## Finding a crystal with a given density among crystals that contain oxygen

Using PBE in VASP, we look through 11 crystals that contain oxygen one by one for a density of 5.302 g/cm³, within 0.100 g/cm³. The table below gives the mean atomic mass of each candidate, which is already known.

```
candidate	mean atomic mass (u)
ZrSn3O8 (I-42m)	47.9
La2RuBiO6 (R3)	68.4
NiPdH4S2O10 (P-1)	21.8
SiGeSnO6 (P1)	35.0
Mg2ZrTiO6 (P4/mmm)	28.4
Sr2CaTi2O7 (I4mm)	35.3
Sr2TiBiO6 (P4/mmm)	52.8
NaLiFe4O6 (P-3m1)	29.1
TiO (rock salt)	31.9
ZrTiZn2O6 (R-3)	36.6
Mg2Zn2GeSn3O12 (R3)	40.0
```

In earlier work on crystals that contain oxygen, the density has generally been higher where the mean atomic mass is higher, so we pick candidates with that in mind.

A first calculation, for Sr2CaTi2O7, yields a density of 4.535 g/cm³. This is below the target, so we move to a crystal with a higher mean atomic mass, namely Mg2Zn2GeSn3O12 (40.0 u), which gives 5.827 g/cm³. The last two results, taken on a straight line, reach the target at a mean atomic mass of approximately 38.1 u. The candidate closest to this value is ZrTiZn2O6 (36.6 u), for which the result is 5.345 g/cm³. This is the crystal we were looking for, so the search ends here.